Among 12 crystals that contain calcium, which one has a mean nearest-neighbour distance of 2.53 Å, within 0.05 Å? Calculations with HISS in the unnamed code check one candidate at a time. The mean atomic mass of each candidate is already known:

<table>
<tr><th>candidate</th><th>structure</th><th>mean atomic mass (u)</th></tr>
<tr><td>Ca6SiGeO2</td><td>P4/mmm</td><td>37.3</td></tr>
<tr><td>CaCuP</td><td>P6_3/mmc</td><td>44.9</td></tr>
<tr><td>Ba7CaPb16</td><td>Pm</td><td>179.9</td></tr>
<tr><td>CaSiO3</td><td>cubic perovskite</td><td>23.2</td></tr>
<tr><td>CaPb2</td><td>Pnma</td><td>151.5</td></tr>
<tr><td>CaCu2O3</td><td>Pmmn</td><td>35.9</td></tr>
<tr><td>SrCaGe2O6</td><td>Pmma</td><td>36.9</td></tr>
<tr><td>BaCaPb4</td><td>Pnma</td><td>167.7</td></tr>
<tr><td>CaGeO3</td><td>cubic perovskite</td><td>32.1</td></tr>
<tr><td>CaCuSb</td><td>P6_3/mmc</td><td>75.1</td></tr>
<tr><td>Ca2SiGeO6</td><td>Fm-3m</td><td>27.7</td></tr>
<tr><td>CaCuAs</td><td>P6_3/mmc</td><td>59.5</td></tr>
</table>

We choose by mean atomic mass. For crystals that contain calcium, a higher mean atomic mass has mostly gone with a larger mean nearest-neighbour distance. Start with CaPb2. The result is 3.20 Å. Too high. Next is CaCuSb, whose mean atomic mass is lower (75.1 u). The result is 2.82 Å. This is too high, so we need a lower mean atomic mass. CaCuP has 44.9 u. Its result is 2.57 Å. This crystal fits. The search stops here.